## InCuSe2 (P3m1): setting the density by biaxial strain in the (0001) plane

This brief seeks the biaxial strain in the (0001) plane that brings the density of InCuSe2 (P3m1) to 5.765 g/cm³ within 0.010 g/cm³, using PET-MAD-S 1.6 in UPET 0.3.1. No settings other than -1, 0, +1 and +2 % are available for calculation.

At 0 %, the first result is 5.689 g/cm³.

The value so far is too low. Since stretching a crystal usually lowers its density, the next setting is -1 %, which gives 5.771 g/cm³.

That is close enough to 5.765 g/cm³, and the search finishes here.

Interpolation between the runs puts exactly 5.765 g/cm³ at about -0.93 %.